The task is to find, among 14 films that contain aluminium, a crystal with a band gap of 1.132 eV. The tolerance is 0.070 eV. The calculations use PBE in GPAW 26.7.0, one candidate at a time.

The following table lists the mean nearest-neighbour distance of the candidates. Each value is taken from earlier calculations.

| candidate | crystal structure | film | mean nearest-neighbour distance (Å) |
|---|---|---|---|
| AlN(10-10) | P6_3/mmc | 8.6 Å | 1.8962 |
| Al2SbAs(11-20) | R3m | 10.6 Å | 2.5218 |
| Al2TeC(11-20) | R3m | 7.3 Å | 2.1014 |
| Ti3Al10Ga2(100) | – | 11 Å, Ga at the surface | 2.7344 |
| AlCuTe2(11-20) | R-3m | 4.0 Å | 2.4823 |
| ZrAl(11-20) | WC type | 10.8 Å | 2.8723 |
| CaAlSi(11-20) | P-6m2 | 8.4 Å | 2.6869 |
| AlInSbP(11-20) | P3m1 | 8.5 Å | 2.5128 |
| Li3Al2(0001) | R-3m | 14.1 Å | 2.7001 |
| Ga3AlAs4(11-20) | P3m1 | 10.1 Å | 2.4694 |
| GaAlP2(11-20) | P3m1 | 7.7 Å | 2.3491 |
| Al2CS(11-20) | R-3m | 9.6 Å | 2.1253 |
| Al3Ni2(0001) | – | 12 Å, Ni at the surface | 2.4787 |
| Al5Ni(100) | C2/m | 13.3 Å | 2.5946 |

Earlier results for films that contain aluminium show a pattern. Those with a larger mean nearest-neighbour distance mostly have a smaller band gap. This guides our choice among them.

We start with ZrAl(11-20). The calculation gives 0.000 eV. Since the result is too low, the next candidate has a smaller mean nearest-neighbour distance. It is Al3Ni2(0001), whose mean nearest-neighbour distance is 2.4787 Å. The calculation gives 0.000 eV. This result is too low. A crystal with a smaller mean nearest-neighbour distance is tried next. That is Al2CS(11-20), with a mean nearest-neighbour distance of 2.1253 Å. It gives 0.147 eV. The result is too low. The search moves to a smaller mean nearest-neighbour distance. The next candidate is AlN(10-10), at 1.8962 Å. It yields 1.768 eV. The last two results define a straight line. That line reaches the target at a mean nearest-neighbour distance of about 1.9861 Å. Of the candidates left, Al2TeC(11-20) is nearest (2.1014 Å). It yields 0.832 eV. This search did not find a suitable crystal. For the target of 1.132 eV, the wanted mean nearest-neighbour distance should lie between 1.8962 Å and 2.1014 Å. This range follows from the results so far and from the rule used in the search. No candidate still to be tried falls in it. The closest result in five runs was 0.832 eV, found for Al2TeC(11-20).